The aim is to find, among 11 crystals of space group P4mm, a crystal whose formation energy is -0.91 eV/atom to within 0.04 eV/atom. The formation energy was computed with rev-vdW-DF2 in VASP, one candidate at a time. The following table lists the mean nearest-neighbour distance of each candidate, taken from earlier calculations.

| candidate | mean nearest-neighbour distance (Å) |
|---|---|
| CdCuPb2O4 | 2.1724 |
| CdCu2Ge3O6 | 2.0374 |
| Zn2GePbO4 | 2.0677 |
| ZnSn3O4 | 2.1570 |
| ZnCuSnO3 | 2.0253 |
| PtGeO2 | 2.0756 |
| Mg2Mn2Te2SeS | 2.6263 |
| Nb3Mo3CN5 | 2.1700 |
| Ge4SnTe4Se | 2.8658 |
| Cu2ZnSnS4 | 2.3916 |
| CuSnS2 | 2.4476 |

The choice is guided by earlier results for crystals of space group P4mm: those with a larger mean nearest-neighbour distance mostly also have a higher formation energy.

1. For the first candidate, Ge4SnTe4Se, the calculation yields a formation energy of 0.08 eV/atom.
2. The value lies above the target. A crystal with a smaller mean nearest-neighbour distance is therefore next: Nb3Mo3CN5, whose mean nearest-neighbour distance is 2.1700 Å. It gives -0.67 eV/atom.
3. This is too high, so the next candidate should have a smaller mean nearest-neighbour distance. We chose CdCu2Ge3O6, with a mean nearest-neighbour distance of 2.0374 Å, which gives -0.89 eV/atom.

This crystal satisfies the target of -0.91 eV/atom, which ends the search.